### Finding the pressure at which MgO (P4_2/mnm) reaches a target shortest interatomic distance

We sought the pressure at which the shortest interatomic distance of MgO (P4_2/mnm) reaches 1.985 Å, within 0.003 Å, using PBE calculations in the unnamed plane-wave code. Only the settings -2, -1, 0, 0.3, 1.5, 3, 5, 7.5 and 10 GPa are accessible in the present set of runs.

We started at 0 GPa, which gives 1.971 Å.

At this stage the result was too low. It is known that pressure usually brings the atoms closer together, so -1 GPa was chosen next, giving 1.977 Å.

A straight line through the last two runs reaches the target at about -2.33 GPa. The nearest available setting, -2 GPa, gives 1.984 Å.

The target is thus reached at -2 GPa, with 1.984 Å, after three runs.